The question is which of 11 point defects in crystals that contain magnesium has a maximum gap near the Fermi level of 1.91 eV, within 0.10 eV. We calculate the maximum gap near the Fermi level with r2SCAN in the unnamed plane-wave code, one candidate at a time. Below are the values of distance to the site's neighbours for all candidates, as obtained in earlier calculations.

| candidate | crystal structure | defect | mean distance to neighbours (Å) |
|---|---|---|---|
| MgMnCr4Se8 | F-43m | Cd-doped, cell of 28 atoms | 2.752 |
| MgWO4 | P2/c | Se-doped, cell of 24 atoms | 2.291 |
| MgCdSeS | Pmm2 | As-doped, cell of 32 atoms | 2.626 |
| Mg2Si | antifluorite | Ag-doped, cell of 48 atoms | 2.769 |
| MgZnCd2TeS3 | Pm | Tl-doped, cell of 32 atoms | 2.817 |
| Mg2Mo3O8 | P6_3mc | Bi-doped, cell of 26 atoms | 2.259 |
| MgCN2 | R-3m | Se-doped, cell of 64 atoms | 1.721 |
| MgO | rock salt | 12.5% Nb | 2.225 |
| Mg2CdSeS2 | Cmc2_1 | Be-doped, cell of 36 atoms | 2.209 |
| MgCdS2 | P3m1 | P-doped, cell of 36 atoms | 2.517 |
| MgVO3 | Cmcm | Fe-doped, cell of 40 atoms | 1.727 |

We let earlier results guide the search. For point defects in crystals that contain magnesium, those with a larger distance to the site's neighbours have mostly shown a smaller maximum gap near the Fermi level.

For the first candidate, Ag-doped Mg2Si, the result is 0.47 eV. Since the value is too low, we picked Se-doped MgWO4, which has a smaller distance to the site's neighbours of 2.291 Å. The result is 2.20 eV. That is too high, so the next candidate should have a larger distance to the site's neighbours. We chose As-doped MgCdSeS, whose distance to the site's neighbours is 2.626 Å, and it gives 1.13 eV. This falls short of the target. A candidate with a smaller distance to the site's neighbours is needed, and P-doped MgCdS2, with a distance to the site's neighbours of 2.517 Å, gives 1.96 eV. The result lies close enough to 1.91 eV, which makes this crystal the one we wanted. The search ended after four runs.